How the strain along [100] under uniaxial stress controls the volume per atom of SiGe3O8 (C2)

The question is this. At which strain along [100] under uniaxial stress does the volume per atom of SiGe3O8 (C2) reach 14.84 Å³, within 0.01 Å³? Calculations with PBEsol in the unnamed plane-wave code will answer it. The choice of setting is limited. A run can be made at 0, +1, +2 and +3 % only.

The first run, at 0 %, gives 14.74 Å³.

So far the result is too low. It is known that stretching a crystal usually gives it more volume. The search therefore moves to +2 %. The value there is 14.93 Å³.

A straight line through the two latest results suggests about +1.1 %. Since +1 % is the nearest setting, we run there. It gives 14.83 Å³.

This lies within the tolerance of the target, so the search ends.